The question is at which biaxial strain in its plane the electron affinity of ZrPbBr6 (single layer) reaches 3.57 eV, within 0.01 eV. I answered it with HSE06@PBE calculations in GPAW 26.7.0. The geometries come from an earlier relaxation with r2SCAN. That is not the method behind the values here. The runs are limited to -3, -1.5, 0, +1.5 and +3 %.

The first run, at 0 %, gives 3.53 eV. The result falls short of the target. One run can't tell me which way to move, so I tried -1.5 % as well. It came out at 3.50 eV. A linear estimate through the last two runs points to about +2.0 %. +1.5 % is the nearest setting available, and it gives 3.57 eV. That is within the tolerance, so the search stops here.